It is asked which of 11 crystals that contain lead has a maximum zone-centre phonon frequency without LO shift of 388.48 cm⁻¹, within 30.00 cm⁻¹. The maximum zone-centre phonon frequency without LO shift is calculated with PET-OMat-S in UPET 0.3.1 for one candidate at a time. From earlier calculations, the volume per atom is known for each of the candidates. The table below gives these values.

| candidate | volume per atom (Å³) |
|---|---|
| Al4Pb (R-3m) | 20.7 |
| LaZrGa2Pb2 (Amm2) | 25.8 |
| ZnBePbSe3 (P3m1) | 25.5 |
| Si4PbC5 (P3m1) | 11.9 |
| Ge12SnPb3 (Pm) | 28.1 |
| Cd2Pb2TeSeS2 (Amm2) | 32.5 |
| LiTiPbH6 (F-43m) | 11.7 |
| TiCo6Si3Pb3 (P3m1) | 14.7 |
| CdW6PbSe6 (P-6) | 22.2 |
| VPbSbN (P3m1) | 20.7 |
| MgPb5Te3Se3 (P3m1) | 40.3 |

Earlier results for crystals that contain lead show that those with a larger volume per atom mostly have a lower maximum zone-centre phonon frequency without LO shift. This is used to guide the choice of candidates.

As the first candidate, Al4Pb is taken. Its maximum zone-centre phonon frequency without LO shift comes out as 316.41 cm⁻¹. A crystal with a smaller volume per atom is needed because the last value is too low. The choice falls on TiCo6Si3Pb3 (volume per atom 14.7 Å³), which gives 380.26 cm⁻¹. The result lies within the tolerance of the target, so this is the crystal that was looked for, and the search is concluded after two runs.